Question: which pressure gives TiGeO3 (Amm2) a lattice parameter b of 5.5079 Å, to within 0.0090 Å? Runs with VASP at the PBE level settle it. The calculations are limited to 0, 4, 8 and 16 GPa.

First result: 5.4800 Å, at 8 GPa. 4 GPa is run next, because the value is too low and pressure usually shortens the lattice parameters. It gives 5.5230 Å. Neither 4 GPa nor 8 GPa, which are neighbours among the available settings, gives a result within tolerance, although 5.5079 Å lies between the two. The nearest result is 5.5230 Å, from 4 GPa. Interpolating linearly gives about 5.4 GPa.